Strain along [010] under uniaxial stress and the effective hole mass of PbTeO3 (P2_1/m)

Question: at which strain along [010] under uniaxial stress does the effective hole mass of PbTeO3 (P2_1/m) reach 2.20 mₑ, within 0.05 mₑ? Calculations with r2SCAN in VASP answer it. Only the following settings are available: -1, 0, +1 and +2 %.

Start at 0 %. Result: 1.94 mₑ. Too low. A single run cannot tell which way to go. The next run is at +2 %: 2.66 mₑ.

By a linear estimate the target lies near +0.7 %. The nearest setting available is +1 %. Result: 2.21 mₑ. This lies within the tolerance. The search ends.